## Screening films with (001) faces that contain antimony for a specified surface energy

Among 8 films with (001) faces that contain antimony, one is sought whose surface energy lies within 0.040 J/m² of 0.467 J/m². Each candidate is calculated in turn with SevenNet-0 in SevenNet.

The candidates and their mean nearest-neighbour distance, as obtained in earlier calculations, are set out below.

```
candidate       crystal structure    film  mean nearest-neighbour distance (Å)
YSb(001)                rock salt   6.1 Å                                 3.07
TaSb2(001)                   C2/m  14.3 Å                                 2.85
ZnSb2O6(001)             P4_2/mnm   4.7 Å                                 1.92
Ni3Sn2Sb2(001)               C2/m   5.2 Å                                 2.52
Mn2AlSb(001)                 P2_1   4.9 Å                                 2.52
LaSbTe(001)                P4/nmm   9.4 Å                                 3.26
PdSb2(001)                   Pa-3  13.1 Å                                 2.67
NaSb(001)                  P2_1/c   5.5 Å                                 3.03
```

For films with (001) faces that contain antimony, previous results show that the surface energy is mostly lower where the mean nearest-neighbour distance is larger. The next candidate is chosen with this in mind. First to be calculated is TaSb2(001), with 1.329 J/m². This is too high, so a crystal with a larger mean nearest-neighbour distance is taken next: LaSbTe(001), with 3.26 Å. It gives 0.240 J/m². Joining the two latest results by a straight line places the target near a mean nearest-neighbour distance of 3.17 Å. YSb(001), with 3.07 Å, is the nearest remaining candidate and yields 0.488 J/m². The crystal sought has thus been found, and the search is complete.